Target: Debye temperature of 334.0 K, within 10.0 K, among 11 crystals that contain arsenic. Method CHGNet 0.3.0, program the chgnet package, one candidate per run. The candidates are listed with their known mean atomic masses:

| candidate | mean atomic mass (u) |
|---|---|
| Fe3AsO7 (R3m) | 32.22 |
| Ga3InAs4 (P-43m) | 77.96 |
| LiFeAsO4 (Pnma) | 28.81 |
| MgBe2As2 (P-3m1) | 38.43 |
| BiAsO4 (Cmcm) | 57.98 |
| Li4Mn3FeAs4O16 (Pm) | 28.72 |
| Ga4Sb3As (P-43m) | 89.89 |
| Al2BAs3 (P3m1) | 48.26 |
| Sr3BiAs (Pm-3m) | 109.35 |
| BaCd2As2 (P-3m1) | 102.40 |
| NbAs (I4_1md) | 83.91 |

Earlier results for crystals that contain arsenic show that those with a higher mean atomic mass mostly have a lower Debye temperature. This trend, which holds for crystals that contain arsenic, was used to guide the choice.

First run, BaCd2As2: Debye temperature 92.7 K. This is too low, so a crystal with a lower mean atomic mass is taken next: LiFeAsO4, with 28.81 u. It gives 331.3 K. This result meets the target of 334.0 K, so the crystal sought has been found, after two runs.